Which of the crystals that contain cadmium had the wanted effective hole mass

Which of 14 crystals that contain cadmium had an effective hole mass of 1.363 mₑ, within 0.050 mₑ? The effective hole mass was calculated for one candidate at a time with LDA in CP2K 2026.2. Below are the candidates together with their minimum direct gap, as found in earlier calculations.

```
candidate    structure  minimum direct gap (eV)
Cd5TeSeS3         Imm2                      0.4
Cd3SeS2             Cm                      0.7
CdS             P6_3mc                      0.9
MgCd2HgSe4       I-42m                      0.5
Zn2CdS3          I-4m2                      1.5
Cd5HgS6           P3m1                      0.5
MgCd4Te3Se2      I-4m2                      0.7
Cd6SeS5           P3m1                      0.6
Zn4CdTe5         I-4m2                      1.2
Cd3SnBr8         P-6m2                      1.8
MgCd4Te5           R3m                      0.9
ZnCdBr2Cl2          Cm                      3.2
Mg4Cd3O7          Imm2                      1.1
Zn3CdSeS3         P3m1                      1.2
```

Earlier results for crystals that contain cadmium showed that those with a larger minimum direct gap mostly had a larger effective hole mass, and this guided the choice. The first candidate was MgCd2HgSe4, with an effective hole mass of 0.141 mₑ. The value was too low, pointing to a larger minimum direct gap. The next candidate, Cd3SnBr8 with 1.8 eV, gave 1.357 mₑ. This crystal met the target, and the search ended there.